The biaxial strain in the (001) plane at which the in-plane stress of CoNiSiGe (P2_1) reaches 2.152 GPa, within 0.500 GPa, is determined from calculations with PBE in VASP. Runs can be carried out at -2, -1, +1 and +2 % and at no other settings.

The first calculation, at +2 %, gives 4.164 GPa. The last value was found to be too high. This points to the side of -1 %, because more stretching needs more tensile stress, and a value of -2.357 GPa was obtained with that setting.

Assuming a linear dependence between the last two points, the target would be reached at about +1.1 %. At +1 %, the nearest setting available, 2.168 GPa is obtained. The target value, 2.152 GPa, is thus reached within the tolerance, and the search was stopped.